We look for the pressure that brings the density of Ge4TeSe3 (R3m) to 6.25 g/cm³, to within 0.04 g/cm³, calculating with PET-OMAD-S in UPET. Calculations were possible only at 0, 2, 4 and 8 GPa.

The first run, at 2 GPa, gives 6.04 g/cm³. The value so far is too low. Since pressure raises the density, the next setting should lie on the side that corrects this, so we try 4 GPa, which gives 6.28 g/cm³.

That is close enough to the target of 6.25 g/cm³, and the search stops after two runs. If we interpolate between the runs, a value of exactly 6.25 g/cm³ would lie near 3.75 GPa.